Calculations with rev-vdW-DF2 in VASP are used to determine the biaxial strain in the (001) plane at which the mean nearest-neighbour distance of MnPS3 (C2/m) equals 2.146 Å, within 0.001 Å. Calculations can be carried out at the following settings only: -0.5, 0, +0.5 and +1 %.

At 0 %, the calculation yields 2.149 Å. It is known that stretching a crystal usually moves its atoms apart. With the current value too high, the setting is therefore moved to -0.5 %, and 2.146 Å is obtained. The required value, 2.146 Å, is reproduced within the tolerance, and the search is concluded.